Target: a density of 4.642 g/cm³ (tolerance 0.020 g/cm³) for MgCu2SiO4 (P-3m1), adjusted through the pressure. Method: SevenNet-0, SevenNet 0.13.0. The computed settings are restricted to 0, 3, 6 and 9 GPa.

At 3 GPa, the first calculation yields 4.758 g/cm³. It is known that pressure raises the density. As the value so far is too high, the next run used 0 GPa and yielded 4.641 g/cm³. This is within the tolerance, and the search ends after two runs.